### SiGe3O8 (Cmmm) and the biaxial strain in the (100) plane needed for a target density

This search asks which biaxial strain in the (100) plane gives SiGe3O8 (Cmmm) a density of 5.59 g/cm³, to within 0.01 g/cm³. Each step is a rigid-ion Morse calculation in LAMMPS. Only the settings 0, +0.5, +1 and +1.5 % are available for calculation.

The search opens at +0.5 % with a result of 5.63 g/cm³. The current value is too high. It is known that stretching a crystal usually lowers its density, so the search shifts to +1 % and finds 5.59 g/cm³. That meets the target of 5.59 g/cm³ within the tolerance, so no further runs are needed.